# Setting the mean nearest-neighbour distance of WMoS4 (P-6m2) by varying the biaxial strain in the (0001) plane

We search for the biaxial strain in the (0001) plane at which the mean nearest-neighbour distance of WMoS4 (P-6m2) equals 2.4087 Å within 0.0010 Å, using PET-OMat-S+D3(BJ) in UPET. Runs can only be done at -2, -1, 0, +1 and +2 %. Nothing in between is available.

At 0 %, the first calculation yields 2.4023 Å. So far the result is too low. It is known that stretching a crystal usually moves its atoms apart. This points to +1 % as the next setting, and it gives 2.4088 Å. This meets the tolerance, which ends the search after two runs.